For ScTaO4 (P-4m2), which pressure gives a volume per atom of 10.169 Å³, within 0.020 Å³? Each run is a PBEsol calculation in VASP. Only the following settings are available: 0, 2.5, 5, 7.5 and 10 GPa.

First run: 0 GPa, giving 10.423 Å³. Because pressure lowers the volume per atom and the current value is too high, the next setting to try is 5 GPa. This yields 10.171 Å³. That meets the tolerance, and the search stops after two runs.